# Finding the biaxial strain in the (001) plane that gives AgMo (Cmmm) a chosen mean nearest-neighbour distance

Using UPET 0.3.1 with PET-OMat-S, we search for the biaxial strain in the (001) plane at which the mean nearest-neighbour distance of AgMo (Cmmm) equals 2.62 Å to within 0.01 Å. Calculations can be run only at the settings -1.6, -0.8, 0, +0.8 and +1.6 %.

Our starting point is 0 %. There the result is 2.67 Å. The result is too high. Physics helps with the next choice here: stretching a crystal usually moves its atoms apart. Following this, we move to -1.6 %, which gives 2.62 Å. The result is within the tolerance of the target value, so no further runs are needed. In total the search took two runs.